**ScFeBi2O6 (R3): finding the biaxial strain in the (0001) plane that gives the wanted volume per atom**

I wanted the biaxial strain in the (0001) plane at which ScFeBi2O6 (R3) has a volume per atom of 13.779 Å³, to within 0.030 Å³. To find it, I ran SevenNet-l3i5 in SevenNet 0.13.0. Runs are possible at 0, +1, +2 and +3 % and at no other settings.

I started at 0 %, which gives 13.447 Å³. The result so far is too low. Since stretching a crystal usually gives it more volume, I moved to +2 %, which gives 13.779 Å³. This meets the target of 13.779 Å³ within the tolerance, and I stopped after two runs.